This section searches 12 crystals that contain aluminium for an effective hole mass of 0.50 mₑ ± 0.03 mₑ. Calculations use PW91 in VASP, one candidate at a time. Table: band gap per candidate, from earlier calculations.

| candidate | structure | band gap (eV) |
|---|---|---|
| ScAlO3 | C2/c | 3.93 |
| Al2O3 | R3m | 4.06 |
| ScAlO3 | P4/mbm | 2.17 |
| Al3In2Sb5 | R3m | 0.34 |
| AlGa3SbP3 | Pmm2 | 0.47 |
| AlGa2P2N | Imm2 | 0.38 |
| YAlAsP | Pmm2 | 0.58 |
| ScAlO3 | cubic perovskite | 1.43 |
| GaAlN2 | P-4m2 | 2.68 |
| ScAlN2 | P-4m2 | 2.17 |
| Al2AsP | R3m | 1.42 |
| Al2AsP | Cm | 1.48 |

The choice of the next candidate follows a trend seen in earlier results for crystals that contain aluminium: a larger band gap mostly comes with a larger effective hole mass.

For Al3In2Sb5, the first candidate, the calculation gives 0.07 mₑ. Too low. Next candidate with a larger band gap: Al2AsP (Cm) (1.48 eV), result 0.29 mₑ. Linear estimate from the last two results: band gap ≈ 2.57 eV. Nearest remaining candidate: GaAlN2 (2.68 eV), result 0.52 mₑ. This crystal fits the search, which ends after three runs.